The biaxial strain in the (001) plane is varied until the density of TiTa2NbC4 (Cmmm) comes to 10.6 g/cm³, within 0.1 g/cm³. The runs use LDA in GPAW. Only -1.6, -0.8, 0, +0.8 and +1.6 % are possible as settings for the runs.

The first setting is 0 %, and it gives 10.9 g/cm³. The current result is too high, and stretching a crystal usually lowers its density. The search therefore continues with +0.8 %, which gives 10.8 g/cm³. A straight line through the last two runs reaches the target at about +2.40 %. The nearest available setting is +1.6 %, which gives 10.6 g/cm³. This meets the target. At +1.6 % the value is 10.6 g/cm³, close enough to 10.6 g/cm³. It took three runs.